We want to find, among 12 crystals of space group P-3m1, a crystal with a Young's modulus of 71 GPa, allowing 9 GPa either way. The Young's modulus is calculated for one candidate after another with SevenNet-0 in SevenNet 0.13.0.

Here is the volume per atom for each candidate, as found in earlier calculations.

```
candidate    volume per atom (Å³)
Zr2MoN3                    11.534
Nb2VCN2                    10.513
Y2O3                       13.915
Hf2GeO6                    10.409
GaCu6Sn                    13.549
Al6Co2NiRu3                12.696
Hf2PC                      15.265
HfTi2C3                    11.060
K2PtC2                     24.555
ZrHfN2                     11.990
MnCr2Sb3                   20.395
Zr7VN8                     12.277
```

Earlier results tell us something helpful about crystals of space group P-3m1: those with a larger volume per atom mostly have a lower Young's modulus. We let this guide the search.

First up is Zr2MoN3, for which we obtain 112 GPa. We are above the target, so we go to GaCu6Sn, whose volume per atom of 13.549 Å³ is larger. This gives 66 GPa. This lies within the tolerance, so the search ends with this crystal.